This search concerns LaOs3Si2 (P6/mmm). We want its volume per atom to come to 16.710 Å³, within 0.007 Å³, by choosing the strain along [11-20] under uniaxial stress. Each setting is calculated with PBEsol in VASP. The runs are limited to -1, 0, +1 and +2 %.

The first run is at 0 %. It gives 16.619 Å³. Our value is too low. It is known that stretching a crystal usually gives it more volume. This points to +2 % as the next setting. With +2 %, the value is 16.715 Å³. The tolerance is met. The search took two runs in total.